For MgC2 (P4_2/mnm), the share of Mg replaced by Ca is sought at which the mean nearest-neighbour distance equals 1.606 Å within a tolerance of 0.006 Å. The calculations use HSE06 in VASP. At settings other than 0, 37.5, 62.5, 87.5 and 100 %, no runs could be done.

Starting at 87.5 %, one obtains 1.652 Å. As the value is too high and its dependence on the setting is not yet known, a second calculation is performed at 62.5 %. It yields 1.623 Å. A linear estimate from the last two results places the target near 48 %. The run is made at 37.5 %, the closest available setting, and yields 1.594 Å. The search ends without a setting that satisfies the tolerance. The results for 37.5 % and 62.5 %, which are neighbours in the available range, enclose the target of 1.606 Å. The closer one belongs to 37.5 % and equals 1.594 Å. The linear estimate for the target is 48 %.